For AlFeCo2 (Heusler), the aim is a maximum zone-centre phonon frequency without LO shift of 372.27 cm⁻¹ within 1.00 cm⁻¹. The biaxial strain in the (001) plane is varied, and each setting is calculated with HSE06 in the unnamed code. We were able to run the calculations at -3, -2, -1 and 0 %, and at no other settings.

The first run, at 0 %, gives 349.55 cm⁻¹. With the first run at the extreme setting and its value too low, there is no room to move outward. The search proceeds with -2 % and obtains 364.77 cm⁻¹. Drawing a straight line through the two most recent points gives roughly -3.0 % for the target. The closest setting we can use is -3 %, and it yields 372.10 cm⁻¹. The result is close enough to the target of 372.27 cm⁻¹, and the search stops after three runs.